# Search over strain along [1-100] under uniaxial stress for a prescribed band gap of Al5GaN6 (P31m)

The aim is to find the strain along [1-100] under uniaxial stress at which the band gap of Al5GaN6 (P31m) reaches 3.565 eV, within 0.007 eV. This is determined by calculations with PBEsol in GPAW 26.7.0. The geometries were taken from an earlier relaxation carried out with PBE. The set of admissible settings is restricted to -1, -0.5, 0, +0.5 and +1 %.

An initial calculation at 0 % yields 3.583 eV. The value exceeds the target, but one run alone does not indicate the direction of change. A second calculation at −0.5 % gives 3.617 eV. Since the previous step led away from the target, the setting is moved to the other side, to +0.5 %, where the result is 3.549 eV. The workflow reports no setting within the tolerance. The target of 3.565 eV falls between the results for the adjacent settings 0 % and +0.5 %. The smaller deviation occurs at +0.5 %, which gives 3.549 eV, and a straight-line interpolation between the two results reaches the target at about +0.26 %.